This section describes a search for the pressure that brings the bulk modulus of Li (bcc) to 23.2 GPa, within a tolerance of 0.5 GPa. All runs used PBEsol in VASP. The setting can take only the values 0, 1, 2 and 3 GPa, and no other values were available for the calculations.

We started at 0 GPa, which gives 13.5 GPa. Because the first run was made at an extreme setting and its value came out too low, the search can move in one direction only. With 2 GPa, the result is 20.0 GPa.

The linear estimate based on the last two runs is about 3.0 GPa. At 3 GPa, the nearest setting available, the result is 23.5 GPa. With 23.5 GPa at 3 GPa, the target is met, after three runs.